# Finding the biaxial strain in the (001) plane that gives SrTe (rock salt) a set lattice thermal conductivity at 300 K

The task was to find the biaxial strain in the (001) plane that brought the lattice thermal conductivity at 300 K of SrTe (rock salt) to 10.0 W/(m K), within 0.1 W/(m K). Calculations were done with PBEsol in VASP 6.6.1. Only the settings -0.8, 0, +0.8 and +1.6 % were accessible to the calculations.

We started at 0 %, which gave 9.2 W/(m K). Too low, with no direction known from one run: the next run was at +1.6 % and gave 7.6 W/(m K).

A straight line through the last two runs reached the target at about −0.80 %. The nearest available setting was −0.8 %, which gave 10.0 W/(m K). This was within the tolerance, and the search ended after three runs.

The table below lists all runs described above, in the order in which they were made.

```
strain (%)  lattice thermal conductivity at 300 K (W/(m K))
0                                                       9.2
1.6                                                     7.6
−0.8                                                   10.0
```